# Searching crystals of space group F-43m for a target bulk modulus

One candidate at a time, AM05 calculations in SIESTA 5.4.2 give the bulk modulus of 11 crystals of space group F-43m, until one reaches 75 GPa within 4 GPa.

Previous calculations supply the following values of volume per atom:

```
candidate  volume per atom (Å³)
MgZnIn4O8                 13.07
CsLiCrO4                  19.20
TiSiO4                    20.71
SiCO4                     13.61
LiAl5S8                   18.01
CsLiWO4                   21.51
RbIO4                     25.30
Al5AuS8                   18.49
CsLiMoO4                  21.43
SiGeO4                    19.37
ReTeS                     21.26
```

The choice of candidate follows a pattern seen earlier for crystals of space group F-43m. Where the volume per atom is larger, the bulk modulus is mostly lower. First comes CsLiMoO4, whose bulk modulus is 36 GPa. The last value is too low. A smaller volume per atom points to CsLiCrO4, at 19.20 Å³, which gives 35 GPa. For CsLiCrO4 the value went the wrong way, although the rule of thumb suggested otherwise. The volume per atom alone does not decide the outcome. To raise the result, we choose LiAl5S8, whose volume per atom of 18.01 Å³ is smaller. The calculation gives 77 GPa. With a value this close to the target of 75 GPa, this crystal is the answer, found after three runs.